We determine, through calculations with PBE in VASP, the biaxial strain in the (110) plane at which the in-plane stress of Sr2TiO4 (I4/mmm) equals 4.804 GPa within 0.500 GPa. Because the runs could be performed only at -2, -1, +1 and +2 %, the search for the wanted value is restricted to these settings.

We begin at +1 %, which yields 2.425 GPa. The value so far was too low. Because more stretching needs more tensile stress, the next run used +2 %, which gave 4.610 GPa. After two runs, the setting +2 % gives 4.610 GPa, which meets the target of 4.804 GPa.